Which of 8 crystals of space group Imm2 has a volume per atom of 27.6 Å³, within 0.7 Å³? I calculate the volume per atom with LDA in VASP 6.6.1, one candidate at a time.

The following list shows the mean atomic mass of all candidates, which is available before the search begins.

| candidate | mean atomic mass (u) |
|---|---|
| ScAl3N4 | 22.7 |
| GaSb | 95.7 |
| MgS | 28.2 |
| BN | 12.4 |
| BeTe | 68.3 |
| AlAs | 51.0 |
| MgSe | 51.6 |
| InAs | 94.9 |

Earlier results on crystals of space group Imm2 link a higher mean atomic mass to a larger volume per atom in most cases, and I rely on that when picking candidates.

I begin the search with MgSe and obtain a volume per atom of 25.4 Å³. To bring the value up, I go to a crystal with a higher mean atomic mass: BeTe (68.3 u). It gives 21.5 Å³. The rule of thumb fails for BeTe: its result lies further from the target. So the mean atomic mass is only part of the picture, and I keep searching. To bring the value up, I go to a crystal with a higher mean atomic mass: InAs (94.9 u). It gives 28.1 Å³. This is the crystal I was looking for, so the search ends here.